Using SevenNet-0 in SevenNet, we search 13 crystals that contain aluminium for one with a maximum zone-centre phonon frequency without LO shift of 894.10 cm⁻¹, allowing a deviation of 20.00 cm⁻¹. Candidates are calculated one at a time.

From earlier calculations, the candidates have the following values of mean nearest-neighbour distance.

| candidate | mean nearest-neighbour distance (Å) |
|---|---|
| AlInSbAs (Pm) | 2.6030 |
| AlGa2PN2 (I-4m2) | 2.0421 |
| YAlO3 (Imma) | 1.9780 |
| AlCu (R-3m) | 2.5987 |
| AlCuTe2 (P3m1) | 2.5786 |
| LuAlIn2O6 (P4/mmm) | 2.0732 |
| AlC2N (P222_1) | 1.6835 |
| Zn2Al3InO8 (Cm) | 1.9313 |
| AlB3As2N2 (P3m1) | 1.8272 |
| Li2ScAlO4 (P-3m1) | 1.8539 |
| ScAlO3 (R3m) | 1.9259 |
| Al3Ga4InN8 (Cm) | 1.9416 |
| AlIn2SbAs2 (P3m1) | 2.6046 |

In earlier results for crystals that contain aluminium, the mean nearest-neighbour distance and the maximum zone-centre phonon frequency without LO shift mostly move in opposite directions, so a larger mean nearest-neighbour distance points to a lower maximum zone-centre phonon frequency without LO shift. This guides the choice.

We begin with LuAlIn2O6. Its maximum zone-centre phonon frequency without LO shift comes out as 845.32 cm⁻¹. The value falls short of the target, so we go to a smaller mean nearest-neighbour distance. For YAlO3 (mean nearest-neighbour distance 1.9780 Å), the result is 734.69 cm⁻¹. With YAlO3, the value moved away from the target. The rule of thumb does not hold here, which means the mean nearest-neighbour distance is not all that counts. We continue. Since the result is below the target, we look for a smaller mean nearest-neighbour distance. AlC2N, at 1.6835 Å, gives 911.40 cm⁻¹. This result meets the tolerance, so this crystal is the one we wanted.